**Search among films with (111) faces for a crystal with a given surface energy**

The aim is to find, among 10 films with (111) faces, a crystal whose surface energy is within 0.040 J/m² of 1.300 J/m². Each candidate is calculated in turn with PET-OMat-S in UPET.

The table lists the mean nearest-neighbour distance of each candidate from previous calculations.

```json
[
  {"candidate": "Pd(111)", "crystal structure": "fcc", "film": "6.7 Å", "mean nearest-neighbour distance (Å)": 2.7850},
  {"candidate": "Ni(111)", "crystal structure": "fcc", "film": "10.2 Å", "mean nearest-neighbour distance (Å)": 2.4622},
  {"candidate": "VPt3(111)", "crystal structure": "Cu3Au type", "film": "8.9 Å", "mean nearest-neighbour distance (Å)": 2.6588},
  {"candidate": "Ti2Ni(111)", "crystal structure": "antifluorite", "film": "6.7 Å", "mean nearest-neighbour distance (Å)": 2.4898},
  {"candidate": "TiZn3(111)", "crystal structure": "Cu3Au type", "film": "4.5 Å", "mean nearest-neighbour distance (Å)": 2.6084},
  {"candidate": "NiCu3(111)", "crystal structure": "Cu3Au type", "film": "6.1 Å", "mean nearest-neighbour distance (Å)": 2.5071},
  {"candidate": "La3In(111)", "crystal structure": "Cu3Au type", "film": "14.7 Å", "mean nearest-neighbour distance (Å)": 3.4848},
  {"candidate": "YPb3(111)", "crystal structure": "Cu3Au type", "film": "11.3 Å", "mean nearest-neighbour distance (Å)": 3.2258},
  {"candidate": "La3Sn(111)", "crystal structure": "Cu3Au type", "film": "5.8 Å", "mean nearest-neighbour distance (Å)": 3.3359},
  {"candidate": "Cu3Pt(111)", "crystal structure": "Cu3Au type", "film": "4.2 Å", "mean nearest-neighbour distance (Å)": 2.5595}
]
```

Among films with (111) faces, a larger mean nearest-neighbour distance has mostly gone with a lower surface energy in earlier results. The choice is guided by this.

Cu3Pt(111) comes first and gives 1.504 J/m².

Since the result is too high, we turn to a larger mean nearest-neighbour distance and take VPt3(111) (2.6588 Å). It gives 1.562 J/m².

VPt3(111) moved away from the target despite the rule of thumb, showing that the mean nearest-neighbour distance does not decide alone. The search continues. Being too high, the result calls for a larger mean nearest-neighbour distance. Pd(111), with 2.7850 Å, gives 1.280 J/m².

This result is within tolerance of the target, so this is the crystal sought.